# Dependence of the band gap of ZnSiN2 (R3m) on pressure

The pressure at which the band gap of ZnSiN2 (R3m) reaches 0.957 eV, within 0.010 eV, is sought by calculations with PBE+D3 in Quantum ESPRESSO. The geometries used here were obtained from an earlier relaxation with PBE+D3(BJ). Only the settings 0, 3, 6 and 9 GPa are available for runs.

A value of 0.737 eV results from the initial run at 0 GPa. 6 GPa was chosen next and gave 0.882 eV. It was selected because the first run, made at an extreme setting, gave a value that was too low, which leaves only the settings on one side. A straight-line estimate through the last two points gives about 9.1 GPa. The nearest available setting is 9 GPa, and it yields 0.950 eV. With this, 0.957 eV is reached within the tolerance, and no further setting is tried.